The question here is at which biaxial strain in the (100) plane the density of Sr2ZrSnO6 (I4/m) reaches 5.942 g/cm³, within 0.009 g/cm³. Calculations with PBEsol in SIESTA are used to answer it. Runs are possible at -2.4, -1.6, -0.8 and 0 % and at no other setting.

At 0 %, the first calculation gives 5.886 g/cm³. With the result too low, the choice of the next setting follows from the fact that stretching a crystal usually lowers its density. Running −0.8 % gives 5.943 g/cm³. This meets the tolerance, and no further runs are needed.